Screening of point defects in crystals that contain sulfur for a target change in volume per atom

The question addressed was which of 10 point defects in crystals that contain sulfur attains a change in volume per atom of 0.85 %, within 0.20 %. The change in volume per atom was calculated successively for single candidates, using PBEsol with VASP.

For each candidate, the distance to the site's neighbours was determined in earlier calculations. These values are listed in the following table.

| candidate | crystal structure | defect | mean distance to neighbours (Å) |
|---|---|---|---|
| Cu2ZnSnS4 | I-42m | Zr-doped, cell of 32 atoms | 2.419 |
| Mg6TeSe3S2 | P3m1 | P-doped, cell of 36 atoms | 2.509 |
| Cr4FeCuS8 | F-43m | 6.25% P | 2.290 |
| Mg2Zn2Se3S | P3m1 | 12.5% Al | 2.452 |
| CuInS2 | P6_3/mmc | Ge-doped, cell of 32 atoms | 2.557 |
| ZnCd3Se2S2 | P3m1 | I-doped, cell of 32 atoms | 2.943 |
| Sn4TeS7 | R3m | Bi-doped, cell of 24 atoms | 2.777 |
| Sn4Se5S3 | Cm | N-doped, cell of 24 atoms | 2.132 |
| Ag3AsS3 | R3c | Pb-doped, cell of 28 atoms | 2.694 |
| MgIn2S4 | I4_1/amd | Si-doped, cell of 28 atoms | 2.402 |

Among point defects in crystals that contain sulfur, a larger distance to the site's neighbours has mostly been found together with a larger change in volume per atom in earlier results. The choice of the next candidate is guided by this. The calculations began with P-doped Mg6TeSe3S2, whose change in volume per atom came out as 0.16 %. The value falls short of the target. Accordingly, Ge-doped CuInS2, whose distance to the site's neighbours is larger at 2.557 Å, was calculated next and yielded -1.14 %. The result for Ge-doped CuInS2 moved away from the target, contrary to the rule of thumb. The distance to the site's neighbours is therefore not the only factor, and the search was continued. A result below the target was obtained, so Bi-doped Sn4TeS7 was selected, having a larger distance to the site's neighbours of 2.777 Å. The calculation gave 1.39 %. A linear estimate from the last two results placed the target at a distance to the site's neighbours of about 2.730 Å. The nearest candidate left was Pb-doped Ag3AsS3 (2.694 Å), which gave 0.80 %. This crystal is therefore the one that was sought, and the search is ended.